I looked for the pressure at which InAlN2 (P3m1) has a lattice parameter c of 5.444 Å, allowing 0.002 Å either way, using r2SCAN in VASP. Runs are possible only at the following settings: 0, 1.5, 3, 4.5 and 6 GPa.

The calculation at 0 GPa, the first of the series, gave 5.456 Å. It is known that pressure usually shortens the lattice parameters. As the value was too high, the next run used 3 GPa, and the result was 5.431 Å. A linear estimate from the last two runs places the target at about 1.4 GPa. I ran the nearest available setting, 1.5 GPa, and obtained 5.443 Å. As this is within the tolerance, no further runs were needed. The search took three runs in total.